Searching crystals of three elements for a chosen density

The search ran over 12 crystals of three elements, looking for a density of 3.479 g/cm³ within 0.300 g/cm³. Candidates were calculated one after another with PBEsol in VASP. We already had the mean atomic mass for each candidate, as the table below shows.

| candidate | structure | mean atomic mass (u) |
|---|---|---|
| Al3RhRu2 | Cmmm | 64.33 |
| PdPtTe2 | P-3m1 | 139.18 |
| Ga2TeSe | Ima2 | 86.50 |
| TiNb2C3 | P-3m1 | 44.95 |
| Li2PrAl2 | P4/nmm | 41.75 |
| Li4AgF5 | I4/mmm | 23.06 |
| Si3SnO8 | P-4m2 | 27.58 |
| SrIrAs | P6_3/mmc | 118.25 |
| CoPt3B4 | Pm | 85.93 |
| Ni2CuO4 | spinel | 34.99 |
| TiAlNi4 | F-43m | 51.60 |
| Al2CuRu | P4/mmm | 54.64 |

Earlier work on crystals of three elements had shown that a higher mean atomic mass mostly meant a higher density, so we chose accordingly.

Our first calculation was for PdPtTe2 and gave a density of 10.893 g/cm³. To bring the value down, the next pick had a lower mean atomic mass. It was Al2CuRu, whose mean atomic mass was 54.64 u, and the result was 6.943 g/cm³. It was too high, so we went for a crystal with a lower mean atomic mass. That was Li4AgF5, at 23.06 u, and it came out at 3.654 g/cm³. That matched 3.479 g/cm³, which made this the crystal we had been after.